Locating a crystal with a chosen density among crystals that contain ruthenium

Which of 12 crystals that contain ruthenium has a density of 11.641 g/cm³, within 0.300 g/cm³? We answer this by calculating one candidate at a time with PBE in VASP.

Before the search, the mean atomic mass of each candidate is available. The values are these:

```
candidate    structure  mean atomic mass (u)
NiRuBi2          P-3m1                 144.4
Al4CuRu         P4/mmm                  45.4
ScRu3C           Pm-3m                  72.0
Al3Ni3Ru2         Pmm2                  57.4
LaRu4As12         Im-3                  84.8
Ru6Si2B          P-62m                  74.8
BaRu2Bi2        I4/mmm                 151.5
NiRuSi4           R-3m                  45.4
Zr3CoRuWSi3         Pm                  78.0
EuRu2Ge2        I4/mmm                  99.9
Ti2TaRu4W       P4/mmm                 108.1
Sr2RuSnO6       P4/mcc                  49.1
```

Earlier results for crystals that contain ruthenium show that those with a higher mean atomic mass mostly have a higher density. This guides the choice of the next candidate. The first calculation, for ScRu3C, gives 8.832 g/cm³. The result is below the target. We therefore choose a candidate with a higher mean atomic mass, namely Ti2TaRu4W (108.1 u), and obtain 11.865 g/cm³. Hence this crystal is the one we set out to find, and the search ends.